### Searching crystals that contain aluminium for a target effective electron mass

Among 11 crystals that contain aluminium, we look for a crystal whose effective electron mass equals 0.854 mₑ within 0.030 mₑ. Each candidate is calculated in turn with LDA in CP2K.

We collect the band gap of the candidates, taken from earlier calculations, in the following table.

```
candidate	structure	band gap (eV)
ScAl2InN4	I-4	2.74
AlGa3SbP3	Pmm2	0.67
Y2ScAlO6	R-3	4.37
Al2InAs3	P3m1	0.86
ScAlP2	P3m1	1.51
Al2InAs2P	I-4m2	1.20
Al3InSb2As2	Pm	0.69
Al4Sb3As	P3m1	0.38
Al4GeO8	C2/m	4.13
Y2Al2GaN5	R3m	1.87
AlGa2InSb4	Pm	0.30
```

Earlier results for crystals that contain aluminium show that those with a larger band gap mostly have a larger effective electron mass, and this trend guides the choice among the candidates. Starting with Al4Sb3As, we find an effective electron mass of 0.120 mₑ. Since the result is too low, the next candidate has a larger band gap. For Al4GeO8 (4.13 eV), we obtain 0.419 mₑ. The value falls short of the target, and we choose Y2ScAlO6, whose band gap is larger at 4.37 eV. It gives 0.847 mₑ. The result identifies this crystal as the one sought.